**Screening lead-doped crystals for a target substitution energy**

The question is which of 9 lead-doped crystals has a substitution energy of 5.315 eV, within 0.200 eV. The substitution energy is calculated with HSE06 in the unnamed code, one candidate after the other. For each candidate, the distance to the site's neighbours is known from earlier calculations. The table shows these values.

```
candidate	crystal structure	defect	mean distance to neighbours (Å)
InTe	rock salt	Pb-doped, cell of 32 atoms	3.1731
Y5Si3	P6_3/mcm	Pb-doped, cell of 32 atoms	3.2788
CaF2	fluorite	Pb-doped, cell of 48 atoms	2.5030
Ti3In	P6_3/mmc	Pb-doped, cell of 24 atoms	2.9521
Sr6TaO8	Fm-3m	Pb-doped, cell of 30 atoms	2.8042
MoP	WC type	Pb-doped, cell of 36 atoms	2.6412
HgS	zinc blende	Pb-doped, cell of 32 atoms	2.8096
Ti5Sn3	P6_3/mcm	Pb-doped, cell of 32 atoms	2.9381
Al3Rh2Ru	P4/mmm	Pb-doped, cell of 24 atoms	2.6604
```

The choice follows a trend seen in earlier results for lead-doped crystals. When the distance to the site's neighbours is larger, the substitution energy is mostly lower. The first candidate is Pb-doped Ti3In. Its substitution energy comes out as 0.162 eV. The result is below the target. Next is Pb-doped CaF2, whose distance to the site's neighbours is smaller, at 2.5030 Å. It gives 5.302 eV. This is the one that was looked for. The search stops after two runs.